This section describes a search among 9 films that contain aluminium for an electron affinity of 2.362 eV (tolerance 0.040 eV). Candidates were calculated sequentially with HSE06@PBE in GPAW. All calculations used structures that had been relaxed beforehand with PBEsol. The band gap of each candidate, as known from earlier calculations, is listed in the table below.

```
candidate        crystal structure                    film  band gap (eV)
Al2GaSb3(11-20)                  –  9 Å, Sb at the surface           1.19
AlGaInN3(001)                 P2_1                  14.7 Å           2.82
Al3Ga2P4N(010)                  Cm                   5.6 Å           1.48
Al2BAs3(11-20)                P3m1                   9.5 Å           1.14
AlHO2(010)                    Pnma                   5.7 Å           6.20
AlIn3P4(11-20)                P3m1                   6.1 Å           1.87
AlSb(11-20)               wurtzite                   8.7 Å           1.80
Al4GaP5(100)                   I-4                  17.3 Å           1.53
AlIn2P3(010)                    Cc                   6.1 Å           1.18
```

The choice of the next candidate draws on earlier results for films that contain aluminium, in which a larger band gap was mostly accompanied by a smaller electron affinity.

1. We began with Al4GaP5(100), obtaining an electron affinity of 4.456 eV.
2. This is too high, so a crystal with a larger band gap was chosen next: AlHO2(010), with a band gap of 6.20 eV. It gives 2.349 eV.

Its value matches the target of 2.362 eV within the tolerance, so this is the crystal being looked for.